Reaching a set minimum direct gap in NaAlSi2O6 (C2/c) by varying the biaxial strain in the (001) plane

The question is which biaxial strain in the (001) plane gives NaAlSi2O6 (C2/c) a minimum direct gap of 7.594 eV, to within 0.020 eV. I answered it with mBJ calculations in VASP 6.6.1. The structures were relaxed with r2SCAN beforehand. Runs are only available at -1.5, -0.75, 0, +0.75 and +1.5 %.

I started at 0 % and got 7.762 eV. Too high. With one point the direction is unclear, so a second run at -0.75 % gives 7.854 eV. A linear estimate from the last two runs points to about +1.37 %, so I ran the nearest setting, +1.5 %: 7.583 eV. That is within the tolerance, so the search stops here.